Among 12 films that contain cobalt, the search looks for a net spin moment per atom of 1.57 μB, allowing 0.06 μB. Each candidate is calculated separately with PBE in GPAW 26.7.0.

Known values of the density of states near the Fermi level, from previous calculations, for all candidates:

| candidate | crystal structure | film | DOS within 0.2 eV of the Fermi level (states/eV per atom) |
|---|---|---|---|
| CoCuAuPt(110) | Pmm2 | 8.9 Å | 0.83 |
| Co3Ni2RhIr2(100) | – | 10 Å, Rh at the surface | 1.30 |
| Co2MoB4(100) | Immm | 4.5 Å | 0.67 |
| CoCu(100) | C2/m | 12.3 Å | 0.90 |
| FeCo2(0001) | P-3m1 | 18.5 Å | 1.19 |
| Co3Ge2(11-20) | P-6m2 | 7.9 Å | 1.07 |
| ZnCo(10-10) | P6/mmm | 15.5 Å | 0.78 |
| CoPtSi2(010) | – | 7 Å, Co at the surface | 0.60 |
| CoNiSi(110) | half-Heusler | 7.6 Å | 1.06 |
| Co2Rh(0001) | – | 12 Å, Rh at the surface | 1.11 |
| SrCoNiAs2(100) | I-4m2 | 8.1 Å | 0.60 |
| BaCoNiAs2(100) | I-4m2 | 8.1 Å | 0.70 |

Previous results on films that contain cobalt indicate that the net spin moment per atom is mostly larger when the density of states near the Fermi level is higher. This trend directs the search.

First, SrCoNiAs2(100) is calculated. Result: 0.08 μB. Too low. A crystal with a higher density of states near the Fermi level is chosen, FeCo2(0001) (1.19 states/eV per atom), and gives 1.95 μB. Linear estimate from the last two results: a density of states near the Fermi level of about 1.07 states/eV per atom. The closest remaining candidate is Co3Ge2(11-20), at 1.07 states/eV per atom. Result: 0.55 μB. The last two results define a straight line that reaches the target at a density of states near the Fermi level of about 1.16 states/eV per atom. The next candidate, Co2Rh(0001) (1.11 states/eV per atom), gives 1.28 μB. The search ended without a match. From the results so far and the search rule, the wanted crystal should have a density of states near the Fermi level between 1.11 states/eV per atom and 1.19 states/eV per atom. No untried candidate lies in that range. Closest result: Co2Rh(0001), with 1.28 μB.